### Candidates among films that contain tin for a specified electron affinity

Question: which of 10 films that contain tin reaches an electron affinity of 3.211 eV, within 0.080 eV? I compute candidates one by one using LDA in CP2K. The geometries come from an earlier relaxation with PBEsol.

The table below lists the band gap of every candidate, taken from earlier calculations.

```json
[
  {"candidate": "SnTe(001)", "crystal structure": "rock salt", "film": "12.6 Å", "band gap (eV)": 0.39},
  {"candidate": "SiGe3Sn2(11-20)", "crystal structure": "P3m1", "film": "4.2 Å, H-capped", "band gap (eV)": 1.84},
  {"candidate": "Sc2Ni2SnTe(11-20)", "crystal structure": "R3m", "film": "4.3 Å", "band gap (eV)": 0.25},
  {"candidate": "SnC(10-10)", "crystal structure": "wurtzite", "film": "12.3 Å, H-capped", "band gap (eV)": 2.17},
  {"candidate": "Cd2SnO4(010)", "crystal structure": "Pbam", "film": "14.9 Å", "band gap (eV)": 0.48},
  {"candidate": "Si4GeSn(010)", "crystal structure": "Imm2", "film": "8.0 Å, H-capped", "band gap (eV)": 0.90},
  {"candidate": "Sc2SnO5(001)", "crystal structure": "Cmcm", "film": "5.2 Å", "band gap (eV)": 2.85},
  {"candidate": "Ge4SnTe3Se2(010)", "crystal structure": "Cm", "film": "4.1 Å", "band gap (eV)": 0.62},
  {"candidate": "Si2Ge3Sn(010)", "crystal structure": "Imm2", "film": "6.1 Å, H-capped", "band gap (eV)": 0.94},
  {"candidate": "Ge3SnTe2Se2(010)", "crystal structure": "Cm", "film": "10.3 Å", "band gap (eV)": 0.54}
]
```

I rely on a trend from earlier results for films that contain tin: those whose band gap is larger mostly have an electron affinity that is smaller.

The first candidate is Si4GeSn(010), and its electron affinity comes out as 3.541 eV.

The result is above the target. Next is SiGe3Sn2(11-20), whose band gap is larger at 1.84 eV. It gives 3.012 eV.

That is too low, so I turn to a crystal with a smaller band gap: Si2Ge3Sn(010), at 0.94 eV. It gives 3.183 eV.

This crystal fits the requirement. Search complete.